The question addressed here is what biaxial strain in the (001) plane gives Zn2SeS (P-4m2) a mean nearest-neighbour distance of 2.383 Å, to within 0.001 Å. Each step is a calculation with r2SCAN, carried out in VASP 6.6.1. The available settings are limited to 0, +0.75, +1.5 and +2.25 %.

The search begins at 0 %, which yields 2.373 Å. The current value is too low, and stretching a crystal usually moves its atoms apart. The search therefore continued with +1.5 %, which produced 2.383 Å. As this is close enough to the target of 2.383 Å, no further runs were needed.